Locating the biaxial strain in the (0001) plane at which AlN (wurtzite) attains a required volume per atom

Using VASP 6.6.1 with PBE, we determined which biaxial strain in the (0001) plane brings the volume per atom of AlN (wurtzite) to 10.400 Å³, allowing a deviation of 0.010 Å³. Runs are available at -1.5, -1, -0.5 and 0 % and at no other settings.

We began at -0.5 %, which yields 10.553 Å³. Given that stretching a crystal usually gives it more volume, and that the value found so far is too high, the search continues at -1 %. The result there is 10.475 Å³.

A straight line through the last two runs reaches the target at about -1.48 %. The nearest available setting is -1.5 %, which gives 10.397 Å³. This lies within the tolerance, and the search ends here.